Which of 16 films that contain oxygen has a band gap of 2.338 eV within 0.100 eV? Band gap is calculated one candidate at a time with LDA in CP2K 2026.2. The mean nearest-neighbour distance of the candidates, from earlier calculations:

| candidate | crystal structure | film | mean nearest-neighbour distance (Å) |
|---|---|---|---|
| Y2O3(11-20) | P-3m1 | 5.5 Å | 2.15 |
| CaMoO4(001) | I4_1/a | 11.3 Å | 1.87 |
| BSbO4(100) | I-4 | 9.6 Å | 1.52 |
| TiSiO4(100) | Cmmm | 6.2 Å | 1.74 |
| Bi2SO2(100) | I4/mmm | 3.8 Å | 2.25 |
| CdGeO3(11-20) | R-3c | 5.3 Å | 1.90 |
| Al2Ge2O7(001) | C2/c | 13.7 Å | 1.72 |
| VAlO4(100) | I-4m2 | 3.7 Å | 1.74 |
| TiSnO4(010) | Cmmm | 6.7 Å | 1.92 |
| K3S2Cl3O7(010) | – | 8 Å, S at the surface | 1.79 |
| Ag3O4(010) | – | 9 Å, O at the surface | 2.00 |
| TiO2(100) | Pbcn | 9.1 Å | 1.83 |
| SnSO(001) | P2_13 | 5.7 Å | 2.14 |
| Ag2O(111) | Pn-3m | 5.4 Å | 2.04 |
| NaNO2(010) | Imm2 | 5.4 Å | 1.51 |
| SnO2(001) | Fd-3m | 6.7 Å | 2.04 |

The search is guided by earlier results for films that contain oxygen: where the mean nearest-neighbour distance is larger, the band gap is mostly smaller.

Starting with Ag2O(111): band gap 0.660 eV. Since the result falls short, the next pick has a smaller mean nearest-neighbour distance: TiSiO4(100) at 1.74 Å, yielding 3.197 eV. Linear estimate: mean nearest-neighbour distance of about 1.84 Å. Closest remaining candidate TiO2(100) (1.83 Å) gives 2.399 eV. Close enough to 2.338 eV, so this is the crystal sought.